The question here is which of 17 crystals of two elements reaches a density of 4.8 g/cm³, give or take 0.2 g/cm³. We calculated the density one candidate at a time, using r2SCAN+D4 in VASP 6.6.1.

The known mean atomic mass values of the candidates are these:

```
candidate,mean atomic mass (u)
AlAs (zinc blende),51.0
SnS2 (CdI2 type),60.9
Li2S (antifluorite),15.3
SiC (wurtzite),20.0
MgO (WC type),20.2
SnO (P4/nmm),67.4
GaP (zinc blende),50.3
CdTe (zinc blende),120.0
BaCu (rock salt),100.4
In3As (Cu3Au type),104.8
PtSe2 (CdI2 type),117.7
AlN (rock salt),20.5
InP (zinc blende),72.9
SiO2 (rutile),20.0
PbS (rock salt),119.6
NbH (I4/mmm),47.0
KF (rock salt),29.0
```

Our choice was guided by earlier results for crystals of two elements, where those with a higher mean atomic mass mostly also have a higher density.

The first candidate is Li2S, and its density comes out as 1.7 g/cm³. The result is too low. InP, with a mean atomic mass of 72.9 u, is a candidate with a higher mean atomic mass, and it gives 4.7 g/cm³. Since this is within the tolerance of the target, we can stop here.